Candidates: 14 crystals of four elements. Wanted: a bulk modulus of 201.7 GPa, tolerance 7.0 GPa. The bulk modulus is computed candidate by candidate with MACE-MPA-0+D3(BJ) in MACE 0.3.16. For each candidate, the volume per atom is already known from earlier calculations. The values are:

```
candidate           volume per atom (Å³)
Al5InAs2P4 (P1)                   21.788
LaLuNb2O8 (C2)                    12.907
NbAu3Te3Se (R3m)                  27.355
SrHgPBr (Pmm2)                    30.537
ZnCdHgTe3 (Cm)                    32.829
Al2In2Sb3P (Pmm2)                 29.022
Al5InAs3P3 (P1)                   22.214
Zn5CdSe2S4 (Cm)                   21.386
AlGa2InO6 (R3)                    10.156
Al2Ga2Sb3P (Pm)                   26.507
Al4As3PO16 (I-4)                  16.248
Zn2Cd2TeSe3 (Fmm2)                27.074
Sc2TaNbO8 (P2)                    11.791
SiGeSn2O8 (Pmmm)                  10.495
```

The search relies on earlier results for crystals of four elements. In these, the bulk modulus is mostly lower where the volume per atom is larger.

Candidate 1 is Al2In2Sb3P. The calculated bulk modulus is 56.8 GPa. The value is too low, so the search moves to a smaller volume per atom. Sc2TaNbO8 has 11.791 Å³, and its result is 166.3 GPa. Too low. So the next pick has a smaller volume per atom. AlGa2InO6, with 10.156 Å³, gives 196.9 GPa. This is the crystal that was looked for. The search ends here.